Nb4AlC3 (P6_3/mmc): biaxial strain in the (11-20) plane needed for a given volume per atom

At which biaxial strain in the (11-20) plane does Nb4AlC3 (P6_3/mmc) have a volume per atom of 12.879 Å³? Tolerance 0.020 Å³. Runs use PBE in VASP. The available settings are -2.25, -1.5, -0.75 and 0 %. Nothing in between can be run.

First run at 0 %: 13.012 Å³. Value too high at this point. Stretching a crystal usually gives it more volume, so we try -1.5 % next. The run gives 12.743 Å³. A line through the last two points hits the target near -0.74 %. Closest option is -0.75 %. Got 12.875 Å³. This is within the tolerance of the target. The search ends.